Finding the biaxial strain in the (0001) plane that gives Ga8TeSe7 (P3m1) a chosen effective electron mass

The effective electron mass of Ga8TeSe7 (P3m1) is to be brought to 0.335 mₑ, within 0.010 mₑ, by a suitable choice of biaxial strain in the (0001) plane. The calculations use PBEsol+D3 in SIESTA. Before these calculations, the structures were relaxed with PBE+D3(BJ). Only the settings -2.4, -1.6, -0.8 and 0 % are available for runs.

Starting at 0 %, the calculation gives 0.090 mₑ. The first run used a setting at one end of the available range, and its result was too low. Only settings on one side of it remain, so the next run uses -0.8 %, which gives 0.101 mₑ. The value moved toward the target without reaching it. Going further, to -2.4 %, gives 0.336 mₑ. The result lies within the tolerance, and the search stops here. Between the runs, the value would equal 0.335 mₑ at roughly -2.393 %.

For reference, all of these runs are collected in the following table in the order they were carried out.

| strain (%) | electron mass (mₑ) |
|---|---|
| 0 | 0.090 |
| -0.8 | 0.101 |
| -2.4 | 0.336 |